## Selection from crystals that contain oxygen by band gap

The band gap is to be calculated, candidate by candidate, for 10 crystals that contain oxygen until one matches 2.4 eV within 0.1 eV. All runs use PBEsol in Quantum ESPRESSO 7.5. The crystal structures were relaxed beforehand with PBE. The mean atomic mass of each candidate is already known and listed below.

```
candidate  structure  mean atomic mass (u)
ZnGeO3          C2/c                 37.20
Ba4PdO6         R-3c                 68.34
Sr2CuWO6        I4/m                 51.86
Re2PbO6         R-3m                 75.07
V2Pb2O7        Fd-3m                 57.12
Al2GaInO6      P-3m1                 33.45
VInO4           Cmmm                 38.29
W2MoO9          Cmmm                 50.64
ZrO2          Pca2_1                 41.07
CdCoO2           R3m                 50.84
```

Earlier results for crystals that contain oxygen show that a higher mean atomic mass mostly goes with a smaller band gap, which guides the choice of candidates. For Ba4PdO6, the first candidate, the band gap comes out as 1.2 eV. This is too low, so a crystal with a lower mean atomic mass follows: V2Pb2O7, with 57.12 u. It gives 0.1 eV. V2Pb2O7 departs from the rule of thumb, as its result lies further from the target. Factors beyond mean atomic mass play a role. To raise the result, the search moves to a lower mean atomic mass with Al2GaInO6 (33.45 u), which gives 2.4 eV. The search concludes with this crystal, which matches the target.